For WMoSe4 (single layer), the share of Se replaced by S is varied until the lattice parameter a comes to 3.2543 Å, within 0.0070 Å. The calculations use PBEsol in CP2K 2026.2. Only the settings 0, 25, 50, 75 and 100 % are available for runs.

At 100 %, the result is 3.1550 Å. Because the first run sat at the edge of the range and its value was too low, the search can only move in one direction. 75 % is next and yields 3.1898 Å.

The last two results, joined by a straight line, reach the target at about 29 %. At 25 %, the nearest available setting, the result is 3.2576 Å. That meets the target of 3.2543 Å. Search complete.

All runs described above are listed below in the order in which they were made.

| share replaced (%) | a (Å) |
|---|---|
| 100 | 3.1550 |
| 75 | 3.1898 |
| 25 | 3.2576 |